Finding the strain along [100] under uniaxial stress at which In5Te3S2 (I4/mmm) has the desired volume per atom

For In5Te3S2 (I4/mmm), the strain along [100] under uniaxial stress is sought at which the volume per atom equals 26.84 Å³ to within 0.02 Å³. The calculations use PET-MAD-S 1.6 in UPET 0.3.1. Runs may be made at -4.5, -3, -1.5 and 0 %. No other settings are possible.

The search begins at -3 %, with a result of 27.00 Å³. As stretching a crystal usually gives it more volume, and the present result is too high, the setting -4.5 % lies on the appropriate side. Its run gives 26.85 Å³. The run at -4.5 % gives 26.85 Å³, which meets the target. Two runs were needed in total.